At which strain along [001] under uniaxial stress does the transverse strain of Li2Se (antifluorite) come to 0.34 %, within 0.03 %? Calculations with PBEsol in Quantum ESPRESSO answer the question. Runs exist only at the following settings: -1.6, -0.8, +0.8 and +1.6 %.

Starting at +1.6 %, the calculation gives -0.34 %.

Because the value is too low and a crystal that is stretched in one direction usually shrinks across it, the search chooses -0.8 % next. That run returns 0.17 %.

The last two runs, joined by a straight line, point to about -1.60 %. The closest available setting, -1.6 %, gives 0.35 %.

The target, 0.34 %, is reached within the tolerance, and the search stops.